Electron affinity as a selection criterion for sheets that contain tungsten

A crystal is sought among 10 sheets that contain tungsten whose electron affinity lies within 0.08 eV of 5.38 eV. The candidates are calculated in turn with PBE+D3(BJ), run in VASP. Values of band gap, known from earlier calculations, are as follows for each candidate.

```
candidate                form  band gap (eV)
Cu2WS4           single layer           1.62
ZnWO4            single layer           3.55
WSe2                 4 layers           1.01
W2Se3S           single layer           1.67
WS2        parallel, S over S           1.67
WMoS4            single layer           1.79
WMoO4                3 layers           0.89
TaNbWS6          single layer           0.15
W5Se4S6          single layer           1.82
V2WMoO10         single layer           0.22
```

For sheets that contain tungsten, earlier results suggest that a larger band gap usually comes with a smaller electron affinity, so the choice follows that trend.

The search begins with W2Se3S, and the result is 3.51 eV.

This is too low, so a crystal with a smaller band gap is taken next: TaNbWS6, with 0.15 eV. It gives 5.66 eV.

Joining the last two results by a straight line gives a band gap of about 0.35 eV for the target. Among those left, V2WMoO10 is closest, at 0.22 eV, and it gives 5.54 eV.

Since the value exceeds the target, we turn to a crystal with a larger band gap, WMoO4 (0.89 eV). Its result is 5.39 eV.

This matches the target of 5.38 eV within the tolerance. The crystal sought has been found.